Locating a target shear modulus among crystals that contain nickel

The search concerns 12 crystals that contain nickel, of which one with a shear modulus of 78.26 GPa (within 3.00 GPa) is wanted. Each shear modulus is calculated separately with PET-OMat-S in UPET.

Values of the volume per atom, obtained in earlier calculations, are given for each candidate in the following table.

| candidate | structure | volume per atom (Å³) |
|---|---|---|
| In4NiCu | I422 | 19.311 |
| Fe2NiCu4Pt | Amm2 | 12.400 |
| NiMo2 | I4/mmm | 14.262 |
| Ni7RuSi4 | P-3m1 | 11.227 |
| CsRbNi2Cl6 | P-6m2 | 26.798 |
| Mn2Fe2Ni3Pt9 | I4/mmm | 14.143 |
| LuCoNiO4 | R3m | 11.989 |
| HfNiPd2Si4 | Pm | 15.149 |
| Fe2CoNi2Pd3 | Amm2 | 12.921 |
| Al4Ni3Ag | P4/mmm | 13.119 |
| Co3Ni3Cu2 | Pmm2 | 11.066 |
| Co2NiS4 | C2/m | 14.099 |

Among crystals that contain nickel, a lower shear modulus is mostly seen where the volume per atom is larger, according to earlier results. This guides the selection. A shear modulus of 46.92 GPa is obtained for the first candidate, Co2NiS4. As the value is too low, Co3Ni3Cu2 is calculated next, its volume per atom being smaller at 11.066 Å³. The result is 77.65 GPa. With 77.65 GPa, Co3Ni3Cu2 lies within the tolerance, and the search is completed after two runs.